This page records a search for the strain along [001] under uniaxial stress at which the band gap of RbNaLi2O2 (Pmn2_1) comes to 2.126 eV, with a tolerance of 0.007 eV. All runs use r2SCAN in VASP. Before these calculations, all structures had been relaxed using PBEsol. Only the settings -1.2, 0, +1.2 and +2.4 % are available for runs.

Starting at 0 %, the result is 2.105 eV. That falls short of the target. To find out which way to go, we add a run at +2.4 %, and it gives 2.036 eV. On a straight line through the two most recent points, the target would be met at about -0.7 %. The closest available setting, -1.2 %, gives 2.138 eV. Since -1.2 % and 0 % are next to each other among the settings and the target of 2.126 eV lies between their results, there is nothing further to try. Neither is within the tolerance. The nearer result is 2.138 eV, for -1.2 %, and a straight line between the two reaches the target at about -0.8 %.